Matching a required elastic constant C33 within crystals of space group P-62m

The task is to find which of 10 crystals of space group P-62m has an elastic constant C33 of 216 GPa, within 9 GPa. We calculate the elastic constant C33 one candidate at a time with PET-OMAD-S in UPET 0.3.1.

The table below lists the volume per atom of each candidate from earlier calculations.

```
candidate,volume per atom (Å³)
TiPt6Si2,14.714
NaCaP,22.177
Ta6Si2B,15.132
Hf3Bi2S3,23.326
Re3As2S3,15.747
CaLiAs,20.301
Re3P2S3,14.559
Re3S3N2,12.378
YAgSn,22.673
YGaSn,22.701
```

Within crystals of space group P-62m, a larger volume per atom mostly means a lower elastic constant C33, as earlier results show. This trend steers the selection.

We start with YGaSn, which gives 89 GPa. That is too low, so the next candidate has a smaller volume per atom: CaLiAs, at 20.301 Å³. It gives 106 GPa. The result falls short of the target. We move to a smaller volume per atom and take Re3As2S3 (15.747 Å³), which yields 220 GPa. This crystal meets the target of 216 GPa, so the search ends after three runs.